At what biaxial strain in the (10-10) plane does the mean nearest-neighbour distance of GaAs (wurtzite) reach 2.453 Å, within 0.002 Å? We answer this with calculations using PBEsol+D3 in SIESTA. Only the following settings are available for runs: -2, -1, 0, +1 and +2 %.

The first run, at −1 %, gives 2.441 Å. Because stretching a crystal usually moves its atoms apart, a result that is too low points toward 0 %. Running at 0 %, we obtain 2.453 Å. Since this is within the tolerance, the search is finished after two runs.